The question is at which strain along [111] under uniaxial stress the density of MgInAg2 (Heusler) reaches 7.90 g/cm³, within 0.01 g/cm³. Calculations with PET-MAD-S 1.6 in UPET 0.3.1 are used to answer it. Runs can be carried out at -4.5, -3, -1.5 and 0 %, and at no other setting.

Starting at −3 %, the calculation returns 7.98 g/cm³. Because stretching a crystal usually lowers its density, the search can respond to a value that is too high in a definite way. It continues with 0 %. That run gives 7.83 g/cm³. A linear estimate from the last two results points to about −1.4 %. The closest setting that can be used is −1.5 %. It yields 7.90 g/cm³. With this value the target is reached within the tolerance. The search is complete.